At which pressure does the volume per atom of TiFe (CsCl type) come to 12.45 Å³, within 0.02 Å³? To answer this, PBE calculations are run in GPAW at several settings. No run can be made at settings other than 0, 2, 4 and 8 GPa.

A first run is made at 0 GPa. It gives 12.94 Å³. Because pressure lowers the volume per atom, and the value so far is too high, the workflow moves to 2 GPa. This run gives 12.81 Å³.

The last two results define a straight line that reaches the target at about 7.5 GPa. Since the closest setting available is 8 GPa, the next run uses it and gives 12.45 Å³. That is close enough to the target of 12.45 Å³, and the search stops after three runs.